The task was to find a crystal with an ionisation energy of 5.14 eV, within 0.02 eV, among 8 sheets that contain tellurium. Calculations used PBE in Quantum ESPRESSO 7.5, one crystal after another. We did not relax the structures here. That had been done earlier with PBE+D3(BJ).

Earlier work had computed the band gap for all candidates. The values follow.

```
candidate            form  band gap (eV)
Bi2Te3       single layer           1.06
MnBi2Te2Se2      2 layers           0.47
BiSbTeSe2        3 layers           0.49
Bi2TeSe2         2 layers           0.72
Sc2Te3           3 layers           0.26
Hf3Te2SeS3   single layer           0.16
ZrTeSe           2 layers           0.27
BiSbTe3          2 layers           0.46
```

We relied on a trend seen in sheets that contain tellurium. Where the band gap was larger, the ionisation energy was mostly higher too. The next candidate was picked on that basis.

1. A first calculation on ZrTeSe gave an ionisation energy of 5.48 eV.
2. Above the target. A crystal with a smaller band gap was needed. We took Hf3Te2SeS3 (0.16 eV), which gave 4.88 eV.
3. A straight line through the last two results put the target at a band gap of about 0.21 eV. Of the crystals left, Sc2Te3 came nearest, with 0.26 eV. It gave 5.15 eV.

This was the crystal we were looking for. The search stopped.